The task is to find which of 12 crystals that contain niobium has a density of 7.025 g/cm³, within 0.200 g/cm³. The density is calculated for one candidate at a time, with PET-MAD-S 1.6 in UPET.

Each candidate's mean atomic mass is given in the following table.

```
candidate          mean atomic mass (u)
TaNb3Bi4 (Pmm2)                     162
Nb2Mo (P-3m1)                        94
Li4ScNbN4 (P2/m)                     22
Ti2Ta2NbC5 (R3m)                     61
Hf2Nb2CN3 (R-3m)                     75
Zr2TiNbN4 (Cmmm)                     47
TaNbN2 (P4/mmm)                      75
NbMo3C2N2 (P3m1)                     54
Nb2V2CN3 (Imm2)                      43
Hf2Ti2NbC5 (Imm2)                    61
Zr2HfNb2N5 (Cm)                      62
Nb2VCN2 (C2)                         46
```

Earlier results for crystals that contain niobium show a trend. Those with a higher mean atomic mass mostly have a higher density. This guides the choice. The rule applies only to crystals that contain niobium.

First candidate: NbMo3C2N2. The calculation gives 8.567 g/cm³. This lies above the target. The search moves to a lower mean atomic mass. The candidate is Li4ScNbN4 (22 u), and it gives 3.877 g/cm³. A linear estimate from the last two results points to a mean atomic mass near 43 u. The closest candidate left is Nb2V2CN3, with 43 u. Its result is 7.148 g/cm³. This is the crystal sought. The search is complete.